Goal: a density of states near the Fermi level of 0.667 states/eV per atom for TaVN2 (P-6m2), within 0.010 states/eV per atom, set by thickness of a film with (11-20) faces. All runs are PBE calculations in SIESTA 5.4.2. Runs are possible only at 4.3, 5.7, 7.2 and 8.6 Å.

Run 1 is at 4.3 Å: 0.980 states/eV per atom.

The first run already used a setting at the end of the range, and its value came out too high. That leaves only the settings on one side of it, so the next run uses 5.7 Å. It gives 0.738 states/eV per atom.

The step moved toward the target but fell short, so 7.2 Å is next: 0.672 states/eV per atom.

The result lies within the tolerance, and no further runs are needed.